This report covers a search among 10 crystals of three elements for a Young's modulus of 12 GPa within 3 GPa. Each candidate is calculated separately with PBE+D3(BJ) in VASP 6.6.1. Table of volumes per atom for all candidates, taken from earlier calculations:

```json
[
  {"candidate": "TaBiCl8 (P2)", "volume per atom (Å³)": 29.26},
  {"candidate": "Hf2TiSe6 (P-3m1)", "volume per atom (Å³)": 22.95},
  {"candidate": "Ga2SeS (P-3m1)", "volume per atom (Å³)": 22.96},
  {"candidate": "SnSeS (P2/m)", "volume per atom (Å³)": 24.10},
  {"candidate": "ZrSnTe (P4/nmm)", "volume per atom (Å³)": 23.74},
  {"candidate": "Zn2PCl (P3m1)", "volume per atom (Å³)": 22.14},
  {"candidate": "Mg2PBr (R3m)", "volume per atom (Å³)": 26.46},
  {"candidate": "WMo3S8 (Pmm2)", "volume per atom (Å³)": 17.30},
  {"candidate": "TiSnSe4 (P3m1)", "volume per atom (Å³)": 23.53},
  {"candidate": "GaIn3Te4 (Pm)", "volume per atom (Å³)": 33.74}
]
```

Among crystals of three elements, a larger volume per atom has mostly gone with a lower Young's modulus in earlier results, and the search uses this to choose the next candidate.

The search begins with TiSnSe4, for which the result is 48 GPa. Too high. Moving to a larger volume per atom, Mg2PBr (26.46 Å³) is calculated and yields 30 GPa. Linear estimate from the last two points: volume per atom about 29.39 Å³. The closest remaining candidate is TaBiCl8, at 29.26 Å³, which yields 11 GPa. The search ends here with this crystal. Total: three runs.